You wanted to know what share of Pd replaced by Au brings the lattice parameter c of PdPt4 (R-3m) to 11.8282 Å, give or take 0.0100 Å. I ran SevenNet-l3i5 calculations in SevenNet 0.13.0 to find out. The set-up only allows runs at 0, 33.3, 66.7 and 100 %, so I can't check any intermediate values.

A first calculation at 0 % came out at 11.5883 Å. The first run used a setting at one end of the range, and its result was too low. That leaves only the settings on one side, so I tried 66.7 % next, which gave 11.7217 Å.

The change was in the right direction, only too small. The next run, further on at 100 %, gave 11.8309 Å. That falls within the tolerance, so no further runs were needed.